The question is at which biaxial strain in the (001) plane the maximum zone-centre phonon frequency without LO shift of SiC (zinc blende) reaches 1096.1 cm⁻¹, within 1.0 cm⁻¹. I answered it with EDIP calculations in LAMMPS 22 Jul 2025. Calculations can only be done at 0, +0.5, +1 and +1.5 %.

The first run, at +1.5 %, gives 1106.5 cm⁻¹.

The opening run was at the limit of the settings and gave too high a value. All other settings are therefore on the same side, and +0.5 % came next. It returned 1099.0 cm⁻¹.

The straight line through the two most recent points crosses the target at about +0.11 %. Running at 0 %, the nearest option, gives 1093.5 cm⁻¹.

No available setting hits 1096.1 cm⁻¹ within the tolerance. The target falls between 0 % and +0.5 %, and of these 0 % comes closest with 1093.5 cm⁻¹. Linear interpolation between them puts the target at roughly +0.24 %.